Which of 8 crystals that contain indium reaches a band gap of 4.902 eV, within 0.060 eV? Candidates are calculated one after another with mBJ in VASP 6.6.1. Before the calculations, each structure was relaxed with PBE+D3(BJ). Known mean atomic mass for all candidates is listed below.

```
candidate      structure  mean atomic mass (u)
InBi2SbTe6            Cm                142.01
InBi2SbTe4Se2         Cm                132.29
InBi2SbTeSe5          Cm                117.70
InBi2SbSe6            Cm                112.84
LiInH2F2             R3m                 26.96
InS                P-6m2                 73.44
InBi2SbTe3Se3         Cm                127.43
In2TeSe              R3m                109.05
```

Among crystals that contain indium, a higher mean atomic mass has mostly gone with a smaller band gap in earlier results. The search uses this to choose candidates.

Starting with InS, the calculated band gap is 1.628 eV. The value is too low. LiInH2F2, whose mean atomic mass is lower at 26.96 u, gives 4.870 eV. This is close enough to 4.902 eV. The crystal sought has been found after two runs.